# Screening films with (100) faces by ionisation energy

Among 10 films with (100) faces, we seek one with an ionisation energy of 7.18 eV, allowing a deviation of 0.10 eV. Each candidate is calculated separately with LDA, using CP2K.

Earlier calculations give the band gap of each candidate, and these values are listed in the following table.

| candidate | crystal structure | film | band gap (eV) |
|---|---|---|---|
| Al3AsP2(100) | Pmn2_1 | 9.9 Å | 0.9 |
| GaIn2As3(100) | Imm2 | 8.4 Å | 0.9 |
| MgZnGe3O8(100) | – | 10 Å, Zn at the surface | 3.2 |
| SiO2(100) | – | 8 Å, O at the surface | 6.8 |
| BSbO4(100) | I-4 | 4.8 Å | 3.3 |
| Ca2ZnN2(100) | I4/mmm | 3.6 Å | 0.6 |
| KLaTi2O6(100) | I-42m | 5.5 Å | 3.1 |
| Sc2AlN3(100) | C2/m | 9.2 Å | 0.6 |
| ScBSe3(100) | I-4m2 | 3.6 Å | 0.4 |
| Ga2BSb2As(100) | Imm2 | 4.0 Å | 0.9 |

For films with (100) faces, earlier results show that the band gap and the ionisation energy mostly rise together, with a larger band gap usually meaning a higher ionisation energy. This pattern guided which candidates were tried. The search begins with Sc2AlN3(100), and the calculation gives 4.34 eV. Since the value lies below the target, the search moves to a larger band gap and takes MgZnGe3O8(100) (3.2 eV), which yields 7.24 eV. This crystal is therefore the one the search was looking for, found after two runs.